For K4Br3Cl (Im-3m), the share of Br replaced by I is sought at which the refractive index equals 1.700 to within 0.004. The runs were made in the unnamed plane-wave code with PBEsol. The runs are limited to 0, 33.3, 66.7 and 100 %, and no other settings can be calculated.

A first run was made at 100 %, giving 1.790. Since the first run, at an extreme setting, gave a value that was too high, the settings on one side only are left. The next run is made with 66.7 %, giving 1.760. The linear estimate based on the last two runs is about 0 %. Since 0 % is the nearest available setting, it was chosen, giving 1.702. The tolerance is met, so the search is ended here.